Search over strain along [11-20] under uniaxial stress for a target volume per atom in LiSbS2 (R-3m)

At what strain along [11-20] under uniaxial stress does the volume per atom of LiSbS2 (R-3m) come to 19.54 Å³, within 0.01 Å³? To answer this, we carried out PET-OMat-S+D3(BJ) calculations with UPET. Runs could be performed only at -1, 0, +1 and +2 %.

We started at 0 %, which gives 19.46 Å³.

Our value is too low. We know that stretching a crystal usually gives it more volume, so the next setting to try is +1 %, and it yields 19.54 Å³.

The result falls within the tolerance, which completes the search after two runs.